Using PBEsol in Quantum ESPRESSO, I searched for the pressure at which BeTe (zinc blende) has a Poisson's ratio of 0.2409, with a tolerance of 0.0020. Because the available runs cover just 0, 2, 4 and 6 GPa, the question can only be answered to the resolution of these settings.

A first run was made at 0 GPa, and the result is 0.2240. The first run used the setting at one end of the available range, and the value it gave was too low. This meant that only the settings on one side of it were left to try, so the next run used 4 GPa, which gave 0.2577.

A straight line through the last two runs reaches the target at about 2.0 GPa. The nearest available setting is 2 GPa, which gives 0.2423. Since this is within the tolerance, the search stopped at this point, having taken three runs.